Screening crystals that contain magnesium for a chosen maximum atomic spin moment

Goal: among 11 crystals that contain magnesium, a crystal with a maximum atomic spin moment of 7.21 μB (within 0.20 μB). Each candidate was run singly with PBE+U in VASP 6.6.1.

The volume per atom of each candidate was already known from earlier calculations:

\begin{tabular}{lrr}
\hline
candidate & structure & volume per atom (Å³) \\
\hline
MgFeMo2O8 & C2/m & 14.09 \\
EuMgSi & Pnma & 24.68 \\
MgFeAgF6 & P321 & 13.30 \\
LaEuMgCu11 & Pmc2\_1 & 15.95 \\
NaMgFeF6 & P-31c & 12.11 \\
MgMn7Cr4O16 & C2 & 11.37 \\
MgNi4O5 & P4/mmm & 9.43 \\
MgMnFe4O8 & F-43m & 11.29 \\
MgMnW2O8 & C2/m & 14.76 \\
GdMg9Pb4 & I4/mcm & 26.28 \\
MgVGeO5 & P-1 & 10.88 \\
\hline
\end{tabular}

Among crystals that contain magnesium, a larger volume per atom had mostly gone with a larger maximum atomic spin moment in earlier results. The search was steered by this.

Started with MgMn7Cr4O16, which gave 4.58 μB.

Below target, so the search went to LaEuMgCu11, whose volume per atom of 15.95 Å³ is larger. Result: 6.70 μB.

The last result was below the target. Next was EuMgSi, chosen for its larger volume per atom of 24.68 Å³, and it gave 6.74 μB.

Too low, so a crystal with a larger volume per atom was taken next: GdMg9Pb4 (volume per atom 26.28 Å³). It gave 7.10 μB.

That matched the target of 7.21 μB within the tolerance, and the search among crystals stopped here.